This section searches 11 crystals of three elements for one whose minimum direct gap is 3.966 eV, within 0.200 eV. Each candidate is calculated separately with HSE06 in the unnamed plane-wave code. The crystal structures were relaxed beforehand with PBEsol, a different method from the one used for these values.

The following table gives the known mean atomic mass of every candidate.

<table>
<tr><th>candidate</th><th>mean atomic mass (u)</th></tr>
<tr><td>Ni2AsBr (P-4m2)</td><td>68</td></tr>
<tr><td>CsCu3S2 (C2/m)</td><td>65</td></tr>
<tr><td>ZnSnF6 (R-3)</td><td>37</td></tr>
<tr><td>TiSiO4 (P2)</td><td>23</td></tr>
<tr><td>Sc5GaN6 (P-6m2)</td><td>32</td></tr>
<tr><td>WSiO5 (Pm)</td><td>42</td></tr>
<tr><td>Al4GaAs5 (R3m)</td><td>55</td></tr>
<tr><td>VTlO3 (Pbcm)</td><td>61</td></tr>
<tr><td>WMo2O9 (P-3m1)</td><td>43</td></tr>
<tr><td>WSnO5 (Pmc2_1)</td><td>55</td></tr>
<tr><td>Al4GaSb5 (R3m)</td><td>79</td></tr>
</table>

Previous results for crystals of three elements show mean atomic mass and minimum direct gap varying in opposite directions in most cases, those with a higher mean atomic mass having a smaller minimum direct gap. This was used to direct the search.

ZnSnF6 is calculated first and gives 6.248 eV. This result is too high, so a crystal with a higher mean atomic mass is taken next: VTlO3, with 61 u. It gives 4.016 eV. This crystal is therefore the one sought.